Step by step: choosing the strain along [1-100] under uniaxial stress for a wanted Fermi velocity in HfTiN2 (P-6m2)

For HfTiN2 (P-6m2), we looked for the strain along [1-100] under uniaxial stress at which the Fermi velocity was 4.077 ×10⁵ m/s, give or take 0.005 ×10⁵ m/s. We ran PW91 in GPAW 26.7.0 at one setting after another. As a first step, done beforehand, the crystal structures had been relaxed with PBEsol. We restricted ourselves to -1, 0, +1 and +2 %, because no calculations could be carried out at any other setting.

We started at 0 % and got 4.162 ×10⁵ m/s. That was too high. To learn which way the value changed, we ran a second calculation at +2 %, which gave 4.076 ×10⁵ m/s. This met the target of 4.077 ×10⁵ m/s within the tolerance, so we stopped.